Finding the share of Si replaced by Ge that gives Si2N2O (Cmc2_1) a prescribed mean nearest-neighbour distance

The question to be answered is at which share of Si replaced by Ge the mean nearest-neighbour distance of Si2N2O (Cmc2_1) reaches 1.6628 Å, within 0.0050 Å. It is answered by calculations with r2SCAN in the unnamed plane-wave code. Only a limited set of settings is available for the calculations, namely 0, 25, 50, 75 and 100 %.

The first run, at 50 %, gives 1.6913 Å.

As the result lies too high and one run gives no direction, a second calculation is carried out at 75 %. It yields 1.7278 Å.

A straight-line estimate from the last two runs gives approximately 30 %. The nearest possible setting, 25 %, is taken, and a value of 1.6768 Å results.

The linear estimate from the last two runs is about 11 %. Since 0 % is the nearest available setting, it is chosen, and it gives 1.6631 Å.

The target of 1.6628 Å is thus met within the tolerance, and the search is complete after four runs.